Search among crystals that contain magnesium for a target effective electron mass

The aim was to find which of 10 crystals that contain magnesium had an effective electron mass of 0.42 mₑ, within 0.01 mₑ. The effective electron mass was calculated for one candidate at a time with PBE+D3 in CP2K. Values of band gap for all candidates were available from earlier calculations and are tabulated below.

<table>
<tr><th>candidate</th><th>structure</th><th>band gap (eV)</th></tr>
<tr><td>MgCdSi2As4</td><td>I-4</td><td>1.11</td></tr>
<tr><td>Mg3Bi2S2Cl8</td><td>C2/m</td><td>1.85</td></tr>
<tr><td>MgZn2Se3</td><td>Imm2</td><td>1.67</td></tr>
<tr><td>MgGeO3</td><td>Pnma</td><td>2.54</td></tr>
<tr><td>MgZn3Te4</td><td>Cm</td><td>1.22</td></tr>
<tr><td>MgZn2Te3</td><td>Imm2</td><td>1.53</td></tr>
<tr><td>MgGa2N2</td><td>R-3m</td><td>1.49</td></tr>
<tr><td>MgZnSn2O6</td><td>R3</td><td>1.66</td></tr>
<tr><td>MgAl2N2</td><td>R-3m</td><td>0.64</td></tr>
<tr><td>MgCdCl4</td><td>C2/m</td><td>3.78</td></tr>
</table>

For crystals that contain magnesium, earlier results indicated that the effective electron mass was mostly larger when the band gap was larger. Candidates were picked on that basis.

1. The first candidate was MgZn2Se3, with a calculated effective electron mass of 0.13 mₑ.
2. Below target, so the search moved to a larger band gap: MgGeO3 (2.54 eV) gave 0.35 mₑ.
3. Too low. A larger band gap was sought, and MgCdCl4, at 3.78 eV, gave 0.42 mₑ.

With this result inside the tolerance, the crystal was identified and no further candidates were examined. The search used three runs.